Which of these 12 crystals that contain copper has a density of 7.6 g/cm³, within 0.2 g/cm³? We find out by calculating density for one candidate after another with r2SCAN in VASP 6.6.1.

Here's the mean atomic mass of each candidate, which we already know:

| candidate | structure | mean atomic mass (u) |
|---|---|---|
| LaCu | Pnma | 101.2 |
| Al3NiCu2 | P4/mmm | 44.5 |
| Cu2O3 | Pn-3m | 35.0 |
| ZnCu2GeS4 | I-42m | 49.2 |
| CuIr | CsCl type | 127.9 |
| Ni2CuAg3Sn2 | Pm | 92.7 |
| NaCu4Se2S2 | P3m1 | 55.5 |
| CuCrO2 | R-3m | 36.9 |
| Mg3Cu2Cl2O4 | I4/mmm | 30.4 |
| AlCuS2 | R-3m | 38.7 |
| Cu3AuSn4 | C2/m | 107.8 |
| CuBiO2 | Pma2 | 76.1 |

Here's a helpful pattern: among crystals that contain copper, the mean atomic mass and the density tend to rise together. A higher mean atomic mass mostly means a higher density.

We start with CuIr, and its density comes out at 16.5 g/cm³. The value being too high, the search turns to Al3NiCu2, which has a lower mean atomic mass (44.5 u). Its calculated value is 5.9 g/cm³. The linear estimate from the last two results says mean atomic mass should be about 57.9 u. We take NaCu4Se2S2, with 55.5 u, the closest left, and get 5.1 g/cm³. So NaCu4Se2S2 took us further from the target, even though mean atomic mass said otherwise. Mean atomic mass is only a rough guide, and the search continues. Since the result is below the target, we pick CuBiO2 with its higher mean atomic mass of 76.1 u. That gives 7.6 g/cm³. That's within the tolerance of the target, so we have found our crystal.